**Using biaxial strain in the (100) plane to adjust the minimum direct gap of HfWO5 (Pmn2_1)**

The question is this. At which biaxial strain in the (100) plane does the minimum direct gap of HfWO5 (Pmn2_1) reach 1.38 eV, within 0.01 eV? We answer it with calculations using LAK in VASP. The atomic positions and cell shapes had already been relaxed with r2SCAN. The present calculations start from those structures. Runs can only be made at -1, 0, +1 and +2 %.

A first calculation at 0 % gives 1.31 eV. That is too low. One run does not show which way to go, so a second run follows at +1 %. It gives 1.35 eV. Following the straight line through the last two runs leads to about +1.7 %. So the next run is at +2 %, which yields 1.38 eV. That value is near enough to the target, so we stop after three runs.

For reference, all of these runs are collected in the table that follows. They appear in the order in which they were carried out.

| strain (%) | minimum direct gap (eV) |
|---|---|
| 0 | 1.31 |
| 1 | 1.35 |
| 2 | 1.38 |